Strain along [001] under uniaxial stress needed for a given band gap in BN (zinc blende)

At what strain along [001] under uniaxial stress is the band gap of BN (zinc blende) equal to 3.905 eV, within 0.020 eV? PBEsol calculations in GPAW give the answer. The available settings are 0, +1.2, +2.4 and +3.6 %, and no others can be run.

A run at 0 % yields 4.297 eV. Starting at the extreme setting left a value that is too high. Every remaining setting lies on one side. The next run uses +2.4 % and gives 4.031 eV.

The last two results, joined by a straight line, hit the target at about +3.5 %. A run at +3.6 %, the nearest setting, gives 3.904 eV. Close enough to the target. Search finished after three runs.

Below are the runs in sequence, as described above.

```
strain (%),band gap (eV)
0,4.297
2.4,4.031
3.6,3.904
```